# Search over pressure for a given band gap of LaYGa2O6 (R32)

The question is at which pressure the band gap of LaYGa2O6 (R32) comes to 4.349 eV, within 0.040 eV. The runs use PBE in Quantum ESPRESSO 7.5. Only the settings 0, 5, 10 and 15 GPa can be computed.

Run 1 is at 5 GPa. It gives 3.828 eV. Below the target. One point gives no direction. Second run at 0 GPa: 3.538 eV. From the last two runs, a straight line puts the target at about 14.0 GPa. At 15 GPa, the closest setting, the run gives 4.332 eV. This matches 4.349 eV within the tolerance. The search stops after three runs.